Which of 9 crystals that contain aluminium has a density of states near the Fermi level of 0.41 states/eV per atom, within 0.01 states/eV per atom, was determined by calculating the density of states near the Fermi level of the candidates one by one with r2SCAN+D4 in VASP 6.6.1. The crystal structures had been relaxed beforehand with PBEsol. For each candidate, the mean atomic mass is already known and is given in the table below.

\begin{tabular}{lrr}
\hline
candidate & structure & mean atomic mass (u) \\
\hline
AlInSbAs & R3m & 84.62 \\
Al2Cu & I4/mcm & 39.17 \\
SrAl4 & I4/mmm & 39.11 \\
ZnAl2 & CdI2 type & 39.78 \\
Al4Ag & P-6m2 & 43.16 \\
Al5CuAg4 & P-6m2 & 62.99 \\
LuAl3 & P6\_3/mmc & 63.98 \\
AlGaAsN & P3m1 & 46.41 \\
Al5Ag3 & Amm2 & 57.31 \\
\hline
\end{tabular}

Among crystals that contain aluminium, a higher mean atomic mass has been found in earlier results to go mostly with a higher density of states near the Fermi level, and the selection was guided accordingly.

The calculation for Al4Ag, chosen as the first candidate, yielded 0.35 states/eV per atom. The value being below the target, the next candidate was AlGaAsN, which has a higher mean atomic mass (46.41 u). It gave 0.09 states/eV per atom. The result for AlGaAsN moved away from the target, contrary to the rule of thumb, which indicates that the mean atomic mass is not the only factor. The search was nevertheless continued. Since the value fell short of the target, AlInSbAs, with a higher mean atomic mass of 84.62 u, was calculated next, yielding 0.41 states/eV per atom. With this value, the crystal sought was found, and no further candidates were examined.